We want to find the pressure at which HfWS5 (I4mm) has a volume per atom of 32.03 Å³, to within 0.10 Å³, using WC in SIESTA 5.4.2. Runs are only possible at the following settings: 0, 1, 2 and 3 GPa.

A first run at 0 GPa comes out at 34.21 Å³.

Our current value is too high. Physics points the way here: pressure lowers the volume per atom. Following that, we moved to 1 GPa and obtained 33.55 Å³.

A straight line through the last two runs reaches the target at about 3.3 GPa. The nearest available setting is 3 GPa, and it gives 32.03 Å³.

The result is within the tolerance, which completes the search after three runs.